Calculations with PBEsol in Quantum ESPRESSO 7.5 are used to determine the biaxial strain in the (0001) plane at which SrGaGeH (P3m1) has a Young's modulus of 90 GPa, to within 1 GPa. Calculations are available only at the following settings: 0, +1, +2 and +3 %.

We begin at 0 %, where the calculation yields 101 GPa.
A value that is too high at the very end of the range leaves only one direction open. The search accordingly moves to +1 %, where the result is 96 GPa.
From a linear estimate based on the last two runs, the target should lie near +2.2 %. A run at the nearest available setting, +2 %, gives 92 GPa.
The change was in the right direction but too small, so we go on to +3 % and obtain 87 GPa.
Between the adjacent settings +2 % and +3 %, the results enclose the target of 90 GPa, but each lies outside the tolerance, so no setting qualifies. The closest result, 92 GPa, comes from +2 %. A linear estimate puts the crossing at about +2.4 %.